**Progress on a search of films that contain mercury by ionisation energy**

This search covers 11 films that contain mercury. The aim is an ionisation energy of 5.33 eV, with a tolerance of 0.02 eV, and the ionisation energy is computed with PBE in VASP for one candidate at a time. The crystal structures were relaxed beforehand with PBEsol, a different method from the one used for these values.

Previous calculations supply the band gap of each candidate. They are summarised in the following table.

```json
[
  {"candidate": "CaHgF4(010)", "crystal structure": "Cmmm", "film": "11.1 Å", "band gap (eV)": 1.90},
  {"candidate": "ZnHg4Se5(11-20)", "crystal structure": "R3m", "film": "6.4 Å", "band gap (eV)": 0.88},
  {"candidate": "HgSe(11-20)", "crystal structure": "wurtzite", "film": "4.3 Å", "band gap (eV)": 1.41},
  {"candidate": "Hg2TeS(11-20)", "crystal structure": "R3m", "film": "4.4 Å", "band gap (eV)": 1.29},
  {"candidate": "CdHgTeSe(11-20)", "crystal structure": "–", "film": "9 Å, Se at the surface", "band gap (eV)": 0.75},
  {"candidate": "CdHgSeS(11-20)", "crystal structure": "R3m", "film": "8.5 Å", "band gap (eV)": 1.08},
  {"candidate": "HgTe(110)", "crystal structure": "zinc blende", "film": "11.5 Å", "band gap (eV)": 0.41},
  {"candidate": "HgCdTe2(11-20)", "crystal structure": "–", "film": "9 Å, Te at the surface", "band gap (eV)": 0.98},
  {"candidate": "Hg5Te3Se2(110)", "crystal structure": "–", "film": "12 Å, Se at the surface", "band gap (eV)": 0.24},
  {"candidate": "HgCdSe2(11-20)", "crystal structure": "P3m1", "film": "8.7 Å", "band gap (eV)": 1.13},
  {"candidate": "HgS(10-10)", "crystal structure": "P6_3mc", "film": "3.6 Å", "band gap (eV)": 0.84}
]
```

Within films that contain mercury, earlier results link a larger band gap to a higher ionisation energy in most cases. This relation shapes the choice of candidates. Our first calculation was for CdHgSeS(11-20). Its ionisation energy is 5.60 eV. The target lies lower, so we went to a crystal with a smaller band gap: ZnHg4Se5(11-20), at 0.88 eV, which gives 5.32 eV. This is within the tolerance, so this crystal is the one sought.